This section asks which of 12 crystals that contain sulfur reaches a band gap of 1.693 eV, to within 0.090 eV. Candidates are calculated one by one with PBEsol+D3(BJ) in VASP. Before these calculations, all structures were relaxed with PBEsol.

For all candidates, the mean atomic mass is known in advance. It is listed in the following table.

| candidate | structure | mean atomic mass (u) |
|---|---|---|
| InAu3S2 | Pmma | 128 |
| In2TeS | R-3m | 97 |
| AgBi2S3Cl | P2_1/m | 94 |
| Ag2SeC2SN2 | Pm | 47 |
| GeS2 | I-42d | 46 |
| Cu2SeC2SN2 | Pm | 36 |
| ZnS | R3m | 49 |
| RbYbSeS | R3m | 92 |
| Zn5Te2S3 | C2 | 68 |
| Au2SeC2SN2 | Pm | 70 |
| LiGaS2 | P2_1 | 35 |
| RbYb2TlSe2S2 | R3m | 107 |

Earlier results for crystals that contain sulfur point to a relation between mean atomic mass and band gap. A higher mean atomic mass mostly comes with a smaller band gap. The search is guided by this relation.

The first candidate, LiGaS2, gives 2.378 eV. Since the result lies above the target, a crystal with a higher mean atomic mass is taken next: ZnS, at 49 u, which gives 2.120 eV. A straight line through the last two points indicates a mean atomic mass of about 72 u, and Au2SeC2SN2, whose mean atomic mass of 70 u is the nearest among the rest, returns 1.716 eV. The result meets the target of 1.693 eV within the tolerance. This crystal is the one sought, and the search ends after three runs.